Which of 12 tellurium vacancies in crystals that contain selenium has a defect formation energy of 0.91 eV, within 0.07 eV? The defect formation energy is calculated for one candidate at a time with SevenNet-l3i5 in SevenNet. The following values of maximum shift of a host atom come from earlier calculations on the candidates.

| candidate | crystal structure | defect | max. shift of a host atom (Å) |
|---|---|---|---|
| Zn3Te2Se | Cmc2_1 | Te vacancy (site 2 of 2), cell of 23 atoms | 1.29 |
| Cd4Te3Se | R3m | Te vacancy, −3% biaxial strain in the (111) plane, cell of 31 atoms | 0.98 |
| Cd3TeSeS | P3m1 | Te vacancy (site 2 of 2), cell of 35 atoms | 0.75 |
| BiSbTe2Se | – | Te vacancy (site 4 of 4), sheet, cell of 19 atoms | 0.19 |
| Na2Li2TeSe | R3m | Te vacancy, cell of 23 atoms | 0.63 |
| Mg4TeSeS2 | P3m1 | Te vacancy, cell of 31 atoms | 0.38 |
| ScSbTe2Se | – | Te vacancy (next to 3 Sc), sheet, cell of 34 atoms | 0.38 |
| Sn3Te2Se | P-3m1 | Te vacancy, cell of 23 atoms | 0.21 |
| MgZnTeSe | P3m1 | Te vacancy, cell of 35 atoms | 0.59 |
| Sc2Te2Se | – | Te vacancy, sheet, cell of 34 atoms | 0.29 |
| Zn3TeSeS | P3m1 | Te vacancy, cell of 23 atoms | 0.77 |
| Sb4Te5Se | Cm | Te vacancy (site 5 of 5), cell of 29 atoms | 0.18 |

Earlier results for tellurium vacancies in crystals that contain selenium show that those with a larger maximum shift of a host atom mostly have a higher defect formation energy. This guides the choice of the next candidate. The first candidate is the Te vacancy in Zn3Te2Se, with a defect formation energy of 2.71 eV. Since the value is too high, the search turns to a smaller maximum shift of a host atom, choosing the Te vacancy in ScSbTe2Se (0.38 Å). It gives 1.07 eV. A straight line through the last two results puts the target at a maximum shift of a host atom of about 0.29 Å. Among the crystals left, the Te vacancy in Sc2Te2Se comes nearest, at 0.29 Å, and gives 1.54 eV. The result for the Te vacancy in Sc2Te2Se does not follow the rule of thumb and lies further from the target. Other factors besides the maximum shift of a host atom play a part, and the search goes on. Since the value is too high, the search turns to a smaller maximum shift of a host atom, choosing the Te vacancy in Sb4Te5Se (0.18 Å). It gives 0.89 eV. With this result the target is met, and the search among the crystals is complete.